Searching among crystals that contain germanium for a chosen effective electron mass

An effective electron mass of 0.11 mₑ, within 0.02 mₑ, is the target. The 11 candidates are crystals that contain germanium, and each is calculated individually with PBE in CP2K 2026.2. Before these calculations, all structures were relaxed with rev-vdW-DF2.

Earlier calculations provide the band gap of the candidates. The following table summarises them.

```
candidate  structure  band gap (eV)
GeBi2Te4        R-3m          0.495
Ga2Ge2O5       P-3m1          0.699
ZnCdGe2O4         Cm          1.073
Ge2BiSbS5       P3m1          0.487
Y2Ge2O5        P-3m1          0.592
Ge8Se7S           Pm          0.683
GePbO2          P4mm          0.907
Ge3SnSe4          Pm          0.567
ZnGeO2          P4mm          1.569
GeSnI2Br2        R3m          1.796
Ge3SnO4           Pm          0.930
```

Within crystals that contain germanium, earlier results show a trend. Those whose band gap is larger mostly have an effective electron mass that is larger. This trend guides which candidate is taken next. The first calculation is for Ge8Se7S. It yields an effective electron mass of 0.22 mₑ. The result is above the target. The next candidate, GeBi2Te4, has a smaller band gap of 0.495 eV and gives 0.12 mₑ. The result meets the target of 0.11 mₑ within the tolerance. This crystal is the one sought, and the search ends after two runs.